**Searching crystals that contain aluminium for a wanted elastic constant C12**

Which of these 14 crystals that contain aluminium has an elastic constant C12 of 49 GPa, within 5 GPa? We calculate the elastic constant C12 for one candidate at a time, using PBE in GPAW. Each candidate's volume per atom is known from earlier calculations, as shown in this table:

```
candidate           volume per atom (Å³)
Al3Co (P4/mmm)                     14.24
VAl3 (I4/mmm)                      14.80
HfAl (P4/mmm)                      18.93
AlCuSe2 (I-42d)                    22.31
Li2AlGaGe2 (R3m)                   18.38
Li2AlIn (Heusler)                  17.52
AlNi2W (Heusler)                   12.92
AlRh (CsCl type)                   13.64
Al3NiCu2 (P-3m1)                   12.88
InAlSb2 (R3m)                      32.92
LuAl3 (Cu3Au type)                 18.42
TaAlRu2 (Heusler)                  14.79
TaAlFe2 (Heusler)                  12.97
NbAlRu2 (Heusler)                  14.77
```

To choose well, we use what earlier results show for crystals that contain aluminium, namely that a larger volume per atom mostly comes with a lower elastic constant C12. For TaAlFe2, the first one we try, the elastic constant C12 is 130 GPa. Since the result is too high, the next candidate should have a larger volume per atom. We take AlCuSe2 (22.31 Å³) and get 52 GPa. We have found our crystal, so the search is finished.